The aim is to find the strain along [0001] under uniaxial stress that brings the mean nearest-neighbour distance of ScTe (P6_3/mmc) to 2.8984 Å with a tolerance of 0.0006 Å. Calculations are carried out at the AM05 level in SIESTA. No settings other than 0, +1, +2 and +3 % were included in the calculations.

A first run is performed at 0 % and gives 2.8874 Å. The present value is too low. Because stretching a crystal usually moves its atoms apart, the appropriate next setting is +2 %, and this yields 2.8951 Å. From a linear estimate through the last two points, the target should lie at roughly +2.9 %. At +3 %, the closest available setting, we obtain 2.8984 Å. The target is reproduced within the tolerance, and the search terminates at this point.

For reference, the complete set of runs is given below in order of execution.

```
strain (%)	mean nearest-neighbour distance (Å)
0	2.8874
2	2.8951
3	2.8984
```